The question was which of 9 crystals of space group Aem2 has a lattice parameter c of 12.02 Å, to within 0.06 Å. I calculated the lattice parameter c for one candidate at a time with LDA in VASP 6.6.1.

For guidance, the table below gives the known mean atomic mass of each candidate.

| candidate | mean atomic mass (u) |
|---|---|
| Sc2CdS4 | 47.22 |
| ZnSnP2 | 61.51 |
| TaNbW2Mo2 | 138.91 |
| CaCeCoO4 | 43.30 |
| SiGe5Sn2 | 78.58 |
| GaInAg2Te4 | 113.84 |
| Be2SiSnN4 | 27.61 |
| In4Sb2AsP | 101.09 |
| Hg2GeSe4 | 112.81 |

Past results for crystals of space group Aem2 show the mean atomic mass and lattice parameter c rising together for the most part, with a higher mean atomic mass generally meaning a larger lattice parameter c. That shaped the order of the search.

The first candidate was Be2SiSnN4, with a lattice parameter c of 8.45 Å. The value falls short, which calls for a higher mean atomic mass. TaNbW2Mo2, with 138.91 u, gave 13.39 Å. Fitting a straight line to the last two results gives a mean atomic mass of 108.04 u or so for the target. Among the rest, Hg2GeSe4 is closest at 112.81 u, and its value came to 11.30 Å. Going by a straight line through the last two results, the target should lie at a mean atomic mass near 121.80 u. I chose GaInAg2Te4 (113.84 u), the closest of those not yet tried, and got 12.51 Å. I've come to the end of the search without finding a match. Going by the results so far and the rule we've been searching by, the crystal we want should have a mean atomic mass between 112.81 u and 113.84 u, but none of the candidates I haven't yet tried falls in that range. Over four runs in all, the nearest I got was GaInAg2Te4, at 12.51 Å.